### Finding the biaxial strain in the (001) plane that gave RbBr (rock salt) a set band gap

Task: find the biaxial strain in the (001) plane at which the band gap of RbBr (rock salt) reached 4.008 eV, within 0.006 eV. Calculations were run with LDA in Elk 10.4.9. The calculations started from structures already relaxed with PBEsol. Only the settings -1.6, -0.8, 0, +0.8 and +1.6 % were available for runs.

First run at -0.8 %: 3.992 eV. Since the value was too low and one run gave no direction, the next run was placed at +0.8 %. Result: 3.922 eV.

The result moved away from the target, so the setting was changed to -1.6 %, on the other side. Result: 4.022 eV. The search stopped without success. Runs at the neighbouring settings -1.6 % and -0.8 % fell on either side of the target, 4.008 eV, both outside the tolerance. -1.6 % was the closer, with 4.022 eV. By linear interpolation the target corresponded to about -1.23 %.